**The strain along [0001] under uniaxial stress at which AuSn (NiAs type) reaches a target density**

This section records a search for the strain along [0001] under uniaxial stress that brings the density of AuSn (NiAs type) to 11.626 g/cm³, with a tolerance of 0.005 g/cm³. All runs use PET-OMAD-S in UPET. Calculations are available only at the following settings: -1.5, -0.75, 0, +0.75 and +1.5 %.

The search begins at 0 %, which gives 11.651 g/cm³. The next run uses +1.5 % and gives 11.601 g/cm³. This choice follows from the value so far being too high, since stretching a crystal usually lowers its density. The last two runs, joined by a straight line, point to about +0.75 %. The nearest setting that can be used is +0.75 %, giving 11.625 g/cm³. The result agrees with the target of 11.626 g/cm³ within the tolerance, so the search stops here.